Searching crystals that contain silicon for a chosen effective electron mass

An effective electron mass of 0.251 mₑ, within 0.020 mₑ, is wanted from one of 13 crystals that contain silicon. Calculations with LDA in CP2K test the candidates one after another. PBEsol was used for the relaxation that preceded these calculations.

The table below shows the minimum direct gap of each candidate, as found in earlier calculations.

```
candidate          minimum direct gap (eV)
ZnSiO3 (Ibam)                         3.62
Zn3In2Si3N8 (Pm)                      0.78
SiC (P3m1)                            3.13
Si4Ge (R3m)                           1.25
Zn4SiGeO8 (P3m1)                      1.83
Mg2SiSnN4 (I-4)                       2.67
Si5GeN8 (I-4)                         3.81
Si3CO8 (R3m)                          5.17
Si2GeSn3N8 (Imm2)                     1.02
Mg2SiGeO6 (R3)                        4.67
SiC3O8 (C2)                           6.54
Ge2SiN4 (P2_1/m)                      3.15
SiGe3O8 (C2)                          3.66
```

Earlier results for crystals that contain silicon link the two properties: a larger minimum direct gap usually means a larger effective electron mass. We use this to choose.

SiC3O8 is tried first. Its effective electron mass is 1.674 mₑ.

This lies above the target. We move to a smaller minimum direct gap and pick Si2GeSn3N8 (1.02 eV). It gives 0.194 mₑ.

With a straight line through the last two results, we expect the target near a minimum direct gap of 1.23 eV. We take Si4Ge (1.25 eV) and get 0.265 mₑ.

This crystal fits. No further candidate is needed.